## Screening of crystals with the zinc-blende structure for a given band gap

This report covers a search among 12 crystals with the zinc-blende structure for a band gap of 2.30 eV within 0.10 eV. Each candidate is calculated separately with HSEsol in VASP. Relaxation of the structures had been done separately with PBEsol. The known mean atomic mass of each candidate is listed below.

\begin{tabular}{lr}
\hline
candidate & mean atomic mass (u) \\
\hline
NiO & 37.3 \\
TlAs & 139.7 \\
ScN & 29.5 \\
GdS & 94.7 \\
GaP & 50.3 \\
MgSe & 51.6 \\
ZnO & 40.7 \\
CdS & 72.2 \\
NbP & 61.9 \\
HgS & 116.3 \\
SiSn & 73.4 \\
SiC & 20.0 \\
\hline
\end{tabular}

The choice of candidates follows a trend seen earlier for crystals with the zinc-blende structure. Where the mean atomic mass is higher, the band gap is mostly smaller. Run 1: GaP, 2.19 eV. This is too low, so a crystal with a lower mean atomic mass is next: ZnO, with 40.7 u. It gives 2.29 eV. The value agrees with 2.30 eV within tolerance, which identifies this crystal as the one being searched for.